## Looking for a target band gap among crystals that contain lithium

We are looking for a crystal among 10 crystals that contain lithium with a band gap of 6.04 eV, give or take 0.30 eV. Each candidate is calculated in turn with HSE06@PBE in GPAW 26.7.0. All geometries were relaxed with PBE beforehand. Known mean atomic mass of the candidates:

| candidate | mean atomic mass (u) |
|---|---|
| LiTaO3 (P4/mbm) | 47 |
| LiBr (rock salt) | 43 |
| LiInW2O8 (P2) | 51 |
| Li2CdSiTe4 (I-4) | 83 |
| LiSiBO4 (I-4) | 16 |
| LiBiSe2 (R-3m) | 93 |
| KLi2AuO2 (I4mm) | 47 |
| Li2TaNbO6 (C2/c) | 38 |
| LiHF2 (R-3m) | 11 |
| Cs4LiAgBi2 (Amm2) | 133 |

For crystals that contain lithium, earlier results suggest that the mean atomic mass and the band gap tend to move in opposite directions: a higher mean atomic mass mostly means a smaller band gap. That guides which candidate to try.

1. The first candidate is KLi2AuO2, and its band gap comes out as 4.14 eV.
2. Since that falls short, we go for a lower mean atomic mass. LiSiBO4, with a mean atomic mass of 16 u, gives 8.31 eV.
3. Drawing a straight line through the last two points, the target should be near a mean atomic mass of 33 u. We take Li2TaNbO6 (38 u), the nearest one left, and get 5.81 eV.

Li2TaNbO6 meets the target with 5.81 eV, close enough to 6.04 eV. That took three runs.